The thickness of a film with (100) faces at which the electron affinity of Li2HfO3 (C2/m) reaches 2.22 eV, within 0.01 eV, was determined by calculations with LDA in VASP. The settings at which runs are possible are limited to 4.7, 9.3, 14 and 18.7 Å.

A first run was made at 14 Å and gave 2.20 eV.

Too low a value was obtained, and one run does not show which way to go. A second run at 9.3 Å gave 2.15 eV.

Since the value moved away from the target, a run on the other side at 18.7 Å followed and gave 2.22 eV.

The target of 2.22 eV is met within the tolerance, so no further runs were needed.

Below, each of the runs is listed in the order in which it was done.

| thickness (Å) | electron affinity (eV) |
|---|---|
| 14 | 2.20 |
| 9.3 | 2.15 |
| 18.7 | 2.22 |